# Search among crystals of space group I-4m2 for a chosen refractive index

The aim is to find, among 10 crystals of space group I-4m2, a crystal whose refractive index is 2.325 to within 0.010. The refractive index was computed with LDA in VASP 6.6.1, one candidate at a time. The following table lists the minimum direct gap of each candidate, taken from earlier calculations.

```
candidate,minimum direct gap (eV)
ZrHfO4,4.2
Al3As2P,1.7
HfGeO4,3.6
LuTaO4,2.9
SnSiO4,2.9
YTaSi2O8,3.7
ScTaO4,2.9
LuTaSi2O8,3.7
Hf2SiSnO8,3.6
HfTiO4,2.5
```

Earlier results for crystals of space group I-4m2 show that those with a larger minimum direct gap mostly have a lower refractive index. We use this to guide the choice of candidates.

1. The first candidate is SnSiO4, whose refractive index comes out as 1.894.
2. The value lies below the target. A crystal with a smaller minimum direct gap is therefore next: Al3As2P, whose minimum direct gap is 1.7 eV. It gives 3.018.
3. A linear estimate from the last two results places the target near a minimum direct gap of 2.4 eV. The closest remaining candidate is HfTiO4, at 2.5 eV, which gives 2.332.

This crystal is the one we were looking for, and the search ends here.